We look for the biaxial strain in the (0001) plane that brings the density of ZrMoTeSe3 (P3m1) to 6.102 g/cm³, within 0.010 g/cm³, using optB88-vdW calculations in CP2K. Only the settings -2.4, -1.6, -0.8 and 0 % are available for runs.

At −0.8 % the first run gives 6.178 g/cm³. 0 % is chosen next, because the value is too high and stretching a crystal usually lowers its density. It gives 6.109 g/cm³. That is within the tolerance. The search stops here, after two runs.